We search 12 crystals that contain yttrium for a minimum direct gap of 3.7 eV, allowing a deviation of 0.1 eV. The calculations, one candidate at a time, use TPSS in VASP 6.6.1.

For every candidate the formation energy is known from earlier calculations, and the table below summarises these values.

```
candidate         structure  formation energy (eV/atom)
KYS2                   R-3m                      -1.990
YBO3       cubic perovskite                      -2.406
YSc2InN4               R-3m                      -1.370
KYMgN2                P-4m2                      -0.686
YAlO3                  R-3c                      -3.442
YAlO3      cubic perovskite                      -3.356
Y2ScInN4               Pmmm                      -1.310
YSc2GaN4               R-3m                      -1.421
Y5InN6                 P2/m                      -1.486
YAlN2                  R-3m                      -1.350
YAlO3                I4/mcm                      -3.425
LuYO3      cubic perovskite                      -2.897
```

Among crystals that contain yttrium, earlier results show that the minimum direct gap is mostly smaller when the formation energy is higher, which gives us a sensible order in which to test the candidates.

1. As a first candidate we take YAlO3 (R-3c), which gives 5.2 eV.
2. The result lies above the target. Following the rule of thumb, we pick a crystal whose formation energy is higher, namely YBO3 (-2.406 eV/atom), and obtain 3.7 eV.

This crystal is therefore the one we were looking for, and the search ends here.